# Memo: elastic constant C44 requirement and candidate selection among crystals of three elements

Using UPET 0.3.1 with PET-OMat-S, 12 crystals of three elements are screened one at a time for an elastic constant C44 of 153 GPa, within 4 GPa. Earlier calculations give the volume per atom for every candidate, as listed below.

```
candidate         structure  volume per atom (Å³)
Sn4Te3S5                R3m                  28.3
SiSn2O4              spinel                  14.3
Ba2CaN2              I4/mmm                  26.8
AlNiAg2               F-43m                  15.1
InNiAu2              P4/mmm                  16.9
Al4GaIr5             P4/mmm                  13.8
CaRuO3     cubic perovskite                  12.0
Mg10InPb              P-62m                  23.5
Zr2NiPt              P4/mmm                  17.7
HfTa3C4              P4/mmm                  11.5
Nb2MnFe              P4/mmm                  14.5
K3SeF                 Pm-3m                  27.7
```

Earlier results for crystals of three elements show that those with a larger volume per atom mostly have a lower elastic constant C44. This guides the choice of candidates.

A first calculation for SiSn2O4 returns 19 GPa. With the result too low, the search moves to HfTa3C4, whose volume per atom is 11.5 Å³, a smaller value. It yields 154 GPa. Target of 153 GPa met. This crystal is the one the search was after.